This section searches 11 crystals of space group C2/m for a minimum direct gap of 1.23 eV, within 0.05 eV. Each candidate is calculated in turn with rVV10 in the unnamed code.

Earlier calculations give the mean nearest-neighbour distance for every candidate. They are listed below.

```
candidate,mean nearest-neighbour distance (Å)
NiPS3,2.14
B2PN,1.57
HfPtS4,2.48
PaBr3O,2.55
Nb2Sn3S10,2.50
TaBr3O,2.37
PtSnS4,2.47
GeSnSb4S8,2.72
TiGeTe6,2.84
ThTe2I2,3.03
SiP,2.29
```

Among crystals of space group C2/m, a larger mean nearest-neighbour distance mostly goes with a smaller minimum direct gap. The search uses this to pick candidates.

Candidate 1 is SiP, with a minimum direct gap of 1.08 eV.

The value is below the target. The next candidate should have a smaller mean nearest-neighbour distance. NiPS3 has 2.14 Å, and it gives 0.85 eV.

For NiPS3, the value went the wrong way. The mean nearest-neighbour distance alone does not decide the outcome. The search continues. To bring the result up toward the target, we choose a smaller mean nearest-neighbour distance: B2PN with 1.57 Å, giving 1.25 eV.

The tolerance is met. The search ends after three runs.